## Determination of the share of Ge replaced by Ti that sets the mean nearest-neighbour distance of Ge2N2O (Cmc2_1)

Target: a mean nearest-neighbour distance of 1.7790 Å for Ge2N2O (Cmc2_1), within 0.0030 Å. Parameter: share of Ge replaced by Ti. Method: HSE06 in the unnamed plane-wave code. Calculations are available only at the following settings: 0, 25, 50, 75 and 100 %.

The search starts at 25 %, with a result of 1.7877 Å. The value is too high, and the direction of change is not yet known, so a second run is made at 75 %, giving 1.8115 Å.

A straight line through the last two runs reaches the target at about 7 %. The nearest available setting is 0 %, which gives 1.7801 Å. This is within the tolerance, and the search ends.

The table below gives the complete sequence of runs.

```
share replaced (%)  mean nearest-neighbour distance (Å)
25                                               1.7877
75                                               1.8115
0                                                1.7801
```